Finding a crystal with a set longitudinal speed of sound among crystals that contain mercury

For 16 crystals that contain mercury, MACE-MPA-0+D3(BJ) calculations in MACE determine the longitudinal speed of sound one crystal at a time until one matches 3.08 km/s within 0.07 km/s. Each candidate comes with a known mean atomic mass, listed below.

```
candidate,structure,mean atomic mass (u)
ZnHg2Te2S,P3m1,126
ZnBeHgTe3,Cm,110
Hg8Te6SeS,Pmm2,155
Hg7Te5SeS,Cm,154
MgHgS2,P3m1,72
Cu2HgSiTe4,I-42m,108
Zn3Cd2HgS6,Pm,68
Zn3Hg3Te5S,P3m1,122
ZnCdHg2Te4,Pmm2,136
MgZn5Hg2Te4S4,P1,87
CdHgS2,Cm,94
Li2HgSiTe4,I-42m,94
MgZn3Hg2O6,C2,60
HgZnTe2,R3m,130
Hg2GeSnP4,I-4,90
ZnHgSe2,P6_3mc,106
```

In earlier results, crystals that contain mercury whose mean atomic mass is higher mostly show a longitudinal speed of sound that is lower. The choice of candidates relies on this. MgHgS2 comes first and gives a longitudinal speed of sound of 3.84 km/s. Since the value is too high, we move to a higher mean atomic mass and calculate ZnBeHgTe3 (110 u), which yields 3.52 km/s. To bring the value down, the next candidate is HgZnTe2, with a higher mean atomic mass of 130 u. It gives 3.12 km/s. This crystal reaches the target of 3.08 km/s within the tolerance, and the search stops.